Calculations with WC in FLEUR are used to find the pressure at which the band gap of GaAlSb2 (P-4m2) is 0.266 eV, within 0.009 eV. All values refer to crystal structures that had been relaxed with PBE in an earlier step. Calculations can be carried out only at 0, 1, 2 and 4 GPa.

A first calculation at 4 GPa gives 0.445 eV. The search began at an extreme of the available settings. The value obtained there was too high, which leaves only settings on one side. Of these, 2 GPa is taken next and gives 0.374 eV. The straight line through the two most recent results meets the target at roughly -1.0 GPa. At 0 GPa, the nearest setting that can be used, the calculation gives 0.263 eV. At 0 GPa, the value of 0.263 eV falls within the tolerance, which concludes the search after three runs.

A complete record of the runs described above, in the order in which they were made, is given in the following table.

| pressure (GPa) | band gap (eV) |
|---|---|
| 4 | 0.445 |
| 2 | 0.374 |
| 0 | 0.263 |